### Searching crystals that contain zirconium for a target transverse speed of sound

Using MACE 0.3.16 at the MACE-MPA-0 level, I search 12 crystals that contain zirconium for a transverse speed of sound of 3.153 km/s, with a tolerance of 0.100 km/s, calculating one candidate at a time.

From earlier calculations, I have the following values of volume per atom for the candidates.

```
candidate   structure  volume per atom (Å³)
Sc7ZrN8         Fm-3m                11.567
Y2ZrSiO7           Cm                15.074
BaSrZrTiO6       Pmm2                14.113
ZrZn2Ga        P4/mmm                16.837
ZrNi6Si6       P6/mmm                12.235
Zr3CN2           C2/m                12.463
ZrSi5Ge2C4         R3                14.046
ZrSi3O8          Cmmm                 9.232
ZrTiNbN3         Imm2                10.992
Zr2CN          P4/mmm                12.578
Mg2ZrTiO6          R3                11.323
Zr3Ta2Si3    P6_3/mcm                17.793
```

Among crystals that contain zirconium, a larger volume per atom has mostly gone with a lower transverse speed of sound in earlier results, and I rely on this to choose among the candidates. Sc7ZrN8 is calculated first and gives 6.005 km/s. The result exceeds the target. I therefore choose Zr3Ta2Si3, whose volume per atom is larger at 17.793 Å³, and obtain 3.207 km/s. This crystal matches the target of 3.153 km/s within the tolerance, so it is the one I was looking for. The search took two runs.